**Finding the biaxial strain in the (0001) plane that gives GaN (wurtzite) a chosen density**

At which biaxial strain in the (0001) plane does the density of GaN (wurtzite) reach 5.67 g/cm³, within 0.01 g/cm³? Calculations with LAK in VASP 6.6.1 answer this. Runs can only be done at 0, +0.8, +1.6 and +2.4 %.

The first run, at 0 %, gives 5.90 g/cm³.

So far the result is too high. It is known that stretching a crystal usually lowers its density. This points to +1.6 % as the next setting, which gives 5.75 g/cm³.

By a linear estimate from the last two runs, the target lies at about +2.45 %. The next run uses the nearest setting, +2.4 %, and gives 5.67 g/cm³.

The target is met at +2.4 %, where the value is 5.67 g/cm³. The search needed three runs.